This entry searches for the share of Se replaced by S at which the band gap of ZrSn3Se8 (P-3m1) is 0.93 eV, allowing 0.03 eV. r2SCAN+D3(BJ) calculations in VASP supply the values. Runs are possible only at the following settings: 0, 12.5, 62.5, 75 and 100 %.

I start at 75 %, which gives 0.76 eV. That is lower than wanted. A second run at 62.5 %, to find the direction, gives 0.75 eV. The last step went the wrong way, so the next run is at 100 %, on the other side. It gives 0.94 eV. That is close enough to the target of 0.93 eV, and the search stops after three runs. By interpolation, the value would be exactly 0.93 eV near 98.6 %.